Which of 11 crystals of three elements has a transverse speed of sound of 2.095 km/s, within 0.100 km/s? To find out, I calculated the transverse speed of sound of the candidates one at a time with LDA in CP2K 2026.2.

From earlier calculations, the mean nearest-neighbour distance of every candidate is already known. The values are as follows.

```
candidate                  mean nearest-neighbour distance (Å)
CdSnAs2 (P-4m2)                                          2.598
ZrCoAs (half-Heusler)                                    2.479
ScAlP2 (P3m1)                                            2.393
B4As3N (P-43m)                                           1.818
Ca2BiCl (P3m1)                                           2.850
SnSiO4 (F-43m)                                           1.647
CsBiO3 (cubic perovskite)                                2.347
Cd2TeSe (P-4m2)                                          2.674
RbAsO3 (cubic perovskite)                                2.089
YAlO3 (Imma)                                             1.934
Si2Ge3Pb (Imm2)                                          2.411
```

In earlier results for crystals of three elements, the mean nearest-neighbour distances and transverse speeds of sound mostly move in opposite directions, a larger mean nearest-neighbour distance going with a lower transverse speed of sound. I used this when choosing among the candidates. The search began with RbAsO3, which gave 4.488 km/s. This value is too high. A larger mean nearest-neighbour distance was called for, so I chose Ca2BiCl, at 2.850 Å, which gave 1.564 km/s. The last two results, taken on a straight line, point to a mean nearest-neighbour distance of about 2.712 Å. With 2.674 Å, Cd2TeSe comes nearest of the remaining candidates, and its result was 1.625 km/s. As the value was too low, I moved to ZrCoAs, whose mean nearest-neighbour distance of 2.479 Å is smaller. It gave 3.421 km/s. On a straight line through the two latest results, the target corresponds to a mean nearest-neighbour distance of about 2.623 Å. Among the remaining crystals, CdSnAs2 is closest at 2.598 Å. It gave 2.036 km/s. This is the crystal I was looking for, so the search ends here.